Finding a crystal with a chosen change in volume per atom among point defects in crystals that contain oxygen

Problem: among 8 point defects in crystals that contain oxygen, find one with a change in volume per atom within 0.100 % of 2.670 %. Method: PET-OMat-S, in UPET, calculating one candidate after another. Before the search, we gather the distance to the site's neighbours of each candidate from earlier calculations into a table.

| candidate | crystal structure | defect | mean distance to neighbours (Å) |
|---|---|---|---|
| SrMoO4 | I4_1/a | Ta-doped, cell of 24 atoms | 1.87 |
| MgZnO2 | Amm2 | Ga-doped, cell of 24 atoms | 2.10 |
| TaNO | P2_1/c | C-doped, cell of 24 atoms | 2.12 |
| Mg2SiO4 | P-3m1 | B-doped, cell of 42 atoms | 1.53 |
| Mg3Zn2CdO6 | P31m | Cu-doped, cell of 36 atoms | 1.99 |
| TiSiO4 | P2 | Cl-doped, cell of 36 atoms | 2.37 |
| Sc2SeSO | P6_3mc | 8.33% Ca | 2.34 |
| BiVO4 | I4_1/a | W-doped, cell of 24 atoms | 1.88 |

Earlier calculations on point defects in crystals that contain oxygen show that the change in volume per atom mostly increases with the distance to the site's neighbours. This rule, which we apply only to point defects in crystals that contain oxygen, guides the choice. Our first choice is B-doped Mg2SiO4, which gives -1.014 %. Since the value is too low, we look for a larger distance to the site's neighbours. C-doped TaNO, at 2.12 Å, gives 0.626 %. Too low. We therefore choose Cl-doped TiSiO4, whose distance to the site's neighbours is larger (2.37 Å), and find 2.642 %. That matches the target of 2.670 %, and the search is complete.